The target is a volume per atom of 14.996 Å³ for Ga2PN (P-4m2), with a tolerance of 0.050 Å³. The setting varied is pressure. Each run is a PBE calculation in the unnamed plane-wave code. Only 0, 2, 4 and 8 GPa can be used as settings.

First run: 15.419 Å³ at 4 GPa. So far the result is too high. Since pressure lowers the volume per atom, the search moves to 8 GPa. The value there is 14.963 Å³. This is within the tolerance of the target. The search ends. Interpolating between runs gives about 7.71 GPa for exactly 14.996 Å³.